This section records a search among 8 crystals of four elements for one with a refractive index at 589 nm with excitons of 2.32, with a tolerance of 0.02. Candidates are calculated one after another with G0W0+BSE using VASP 6.6.1. The geometries were taken from an earlier relaxation with HSE06. Values of the energy of the first bright exciton for all candidates, obtained in earlier calculations, are collected in the table below.

| candidate | structure | first bright exciton (eV) |
|---|---|---|
| Sc3Ga3WO12 | R3 | 4.743 |
| BaSnPbO4 | Cmc2_1 | 4.152 |
| Ca2Ti2SO5 | Fmm2 | 4.161 |
| BaZrAl2O6 | R32 | 4.378 |
| Sc3In3WO12 | R3 | 4.377 |
| Li8GeSnO8 | Amm2 | 4.858 |
| Li8TiSnO8 | Amm2 | 4.765 |
| Zr2SiGeO8 | I-4m2 | 6.150 |

Previous work on crystals of four elements shows that a higher energy of the first bright exciton usually goes with a lower refractive index at 589 nm with excitons. Within crystals of four elements, this serves as a guide when choosing which candidate to calculate.

1. The first calculation, for BaZrAl2O6, yields 2.12.
2. This is too low, so the next candidate has a lower energy of the first bright exciton: BaSnPbO4, with 4.152 eV. It gives 2.31.

Being within the tolerance, this crystal satisfies the search, and no further candidates are examined.